# Crystals that contain niobium: selection by Debye temperature

Among 13 crystals that contain niobium, one with a Debye temperature of 615.52 K (tolerance 10.00 K) is sought. Candidates are calculated one by one using HSE06 in the unnamed plane-wave code.

The mean nearest-neighbour distance of each candidate is known from earlier calculations and is listed below.

```
candidate,mean nearest-neighbour distance (Å)
Nb5WMo4 (P4/mmm),2.7731
NbCu6Mo (P4/mmm),2.5543
Nb2Al3Ni (P6_3/mmc),2.5604
TaNbAl10Pt4 (Cmmm),2.5952
Nb2CoSi2 (Immm),2.3902
NbRuMo2 (P4/mmm),2.7152
NbCo2Rh (P4/mmm),2.6010
TaNbN (P4/nmm),2.2241
TaNb2Mo3 (P4/mmm),2.7730
Nb2Ru (I4/mmm),2.7496
NbO2 (I4_1/amd),1.9965
NbMoSi4 (C2/m),2.6213
NbW4Mo (C2/m),2.7384
```

Guiding rule, from earlier results for crystals that contain niobium: the mean nearest-neighbour distance and the Debye temperature mostly move in opposite directions, so a larger mean nearest-neighbour distance points to a lower Debye temperature.

1. First candidate: Nb2Ru. Calculated Debye temperature: 358.44 K.
2. The value falls short of the target. Next is TaNbN, which has a smaller mean nearest-neighbour distance (2.2241 Å). Result: 443.27 K.
3. This is too low, so a crystal with a smaller mean nearest-neighbour distance is next: NbO2, with 1.9965 Å. It gives 623.76 K.

This crystal meets the target, and no further candidates need to be checked.